Searching crystals of the Cu3Au type that contain platinum for a target longitudinal speed of sound

Target: a longitudinal speed of sound of 4.6 km/s, within 0.1 km/s. Candidates: 11 crystals of the Cu3Au type that contain platinum. I calculate them one by one with PET-MAD-S 1.6, in UPET. Earlier calculations give the mean nearest-neighbour distance of each candidate:

| candidate | mean nearest-neighbour distance (Å) |
|---|---|
| CdPt3 | 2.8347 |
| Pt3Sn | 2.8411 |
| ZnPt3 | 2.7542 |
| AlPt3 | 2.7559 |
| Cu3Pt | 2.6059 |
| InPt3 | 2.8394 |
| AgPt3 | 2.8089 |
| GaPt3 | 2.7643 |
| AuPt3 | 2.8191 |
| Au3Pt | 2.8944 |
| YPt3 | 2.9038 |

My choice follows earlier results for crystals of the Cu3Au type that contain platinum, in which the longitudinal speed of sound is mostly lower where the mean nearest-neighbour distance is larger.

Starting with Au3Pt: 3.1 km/s. That is below the target. Next is Cu3Pt, with a smaller mean nearest-neighbour distance of 2.6059 Å. Result: 4.6 km/s. That is the crystal sought. I needed two runs to find it.